The question here is at which pressure the volume per atom of ScGaO3 (R32) reaches 10.2 Å³, within 0.1 Å³. Calculations with PET-OMAD-S in UPET answer it. Keep in mind that we can only run the calculations at 0, 4, 8 and 16 GPa, so the answer has to be one of those settings.

At 0 GPa, the starting point, the result is 10.6 Å³. The current result is too high, and pressure lowers the volume per atom. Putting those two together, the next setting to try was 4 GPa. It gave 10.4 Å³. A linear estimate from the last two runs suggests 8.0 GPa. I ran the nearest available setting, 8 GPa, and got 10.2 Å³. This result is within the tolerance, which ends the search.